Finding a crystal with a set density among crystals that contain tantalum

There are 10 candidates, all crystals that contain tantalum. The goal is a density of 13.03 g/cm³, with a tolerance of 0.20 g/cm³. Calculations use PBEsol in VASP 6.6.1, one crystal at a time. Below, each candidate appears with its known mean atomic mass.

| candidate | structure | mean atomic mass (u) |
|---|---|---|
| YTaO4 | C2/c | 56 |
| Ca2LaTaN4 | I-4m2 | 57 |
| TaNb5C6 | Pmm2 | 60 |
| TiTa3WC5 | Imm2 | 83 |
| ZrTa2N3 | P-6m2 | 83 |
| TaCr2WP4 | Amm2 | 74 |
| TaSiC2 | R3m | 58 |
| LaTaGe2O8 | I-4m2 | 49 |
| Na2TaNO6 | R32 | 34 |
| ZrTa2N3 | P-3m1 | 83 |

Among crystals that contain tantalum, a higher mean atomic mass mostly goes with a higher density. Earlier results show this. The choice of candidate follows it.

First up: YTaO4, with a calculated density of 7.64 g/cm³.

That is too low. The next candidate has a higher mean atomic mass: TiTa3WC5, at 83 u. It gives 13.05 g/cm³.

This crystal fits the requirement. No further candidates are needed.